To find which of 11 crystals of space group P-4m2 reaches a band gap of 2.2 eV within 0.1 eV, the candidates are calculated one by one with PBE in CP2K. Structural relaxation had already been done with r2SCAN, and the calculations use those structures.

For all candidates, the known mean atomic mass is given in the following table.

```
candidate	mean atomic mass (u)
Hf3NbO8	63.03
HfVO4	48.90
HfGeO4	52.52
TaAlO4	45.32
AlB3N4	14.43
CsRb3Pt2Cl12	66.94
Hf3WO8	70.61
HfTiO4	48.39
ZrTiO4	33.85
ZrTiSe4	75.83
ZrTiS4	44.56
```

For crystals of space group P-4m2, earlier results indicate that a higher mean atomic mass usually comes with a smaller band gap. The search uses this as a guide.

1. A first calculation for ZrTiS4 yields 0.3 eV.
2. The result is too low, so the next candidate should have a lower mean atomic mass: AlB3N4, at 14.43 u, which gives 3.4 eV.
3. With the value too high, ZrTiO4 follows, having a higher mean atomic mass of 33.85 u. It gives 2.4 eV.

After three runs, the search ends without a match. Going by the results so far and the rule that guided the search, the wanted crystal should have a mean atomic mass between 33.85 u and 44.56 u, yet none of the untried candidates falls in that range. The closest result was that of ZrTiO4, with 2.4 eV.